Runs with r2SCAN in the unnamed code determine at which shear strain between [010] and [001] the mean nearest-neighbour distance of WMo2 (C2/m) equals 2.6925 Å, within 0.0020 Å. Only the settings 0, +1.8, +3.6 and +5.4 % are available for runs.

At 0 %, the first calculation yields 2.7315 Å. An extreme setting gives the first value, and that value is too high. The search therefore continues on the one remaining side with +1.8 %, which returns 2.7180 Å. From a linear estimate on the last two points, the target lies at about +5.2 %. The run at the nearest setting, +5.4 %, gives 2.6914 Å. The result matches the target of 2.6925 Å within the tolerance, and the search stops after three runs.